The aim here is to find the pressure at which RuMoN2 (P3m1) has a mean nearest-neighbour distance of 2.072 Å, to within 0.001 Å. The runs were done with PET-OMAD-S in UPET 0.3.1. Bear in mind that we can only look at 0, 5, 10, 15 and 20 GPa, since those are the settings for which runs can be done here.

A first calculation at 0 GPa yields 2.078 Å.

The value so far is too high. Since pressure usually brings the atoms closer together, the next setting to try is 5 GPa, which gives 2.075 Å.

A straight line through the last two runs reaches the target at about 10.0 GPa. The nearest available setting is 10 GPa, which gives 2.072 Å.

With 2.072 Å at 10 GPa, the target of 2.072 Å is met. In total the search used three runs.